Which of 10 crystals of space group P3m1 that contain selenium has a band gap of 0.399 eV, within 0.040 eV? The band gap is calculated for one candidate at a time with PBEsol+D3 in GPAW. Structures were relaxed beforehand with r2SCAN+D3(BJ). For all candidates, the mean atomic mass is known in advance. It is listed here.

```
candidate    mean atomic mass (u)
Ga8Se5S3                    65.55
Ga4In4Se7S                  82.69
Al4Se3S                     47.11
In8Se5S3                    88.10
GaIn3Te2SeS                 97.55
GaInSe2                     85.62
GaIn3Te2Se2                103.42
Ga4Se3S                     68.48
Al8Se5S3                    44.18
Ga7InSe7S                   74.23
```

Earlier results for crystals of space group P3m1 that contain selenium show that a higher mean atomic mass mostly goes with a smaller band gap. This guides the choice of candidates.

The first candidate is GaIn3Te2SeS. Its band gap comes out at 0.188 eV. Below the target. The search turns to GaInSe2, whose mean atomic mass is 85.62 u, a lower value. Its result is 0.394 eV. The crystal meets the target. No further candidates are needed.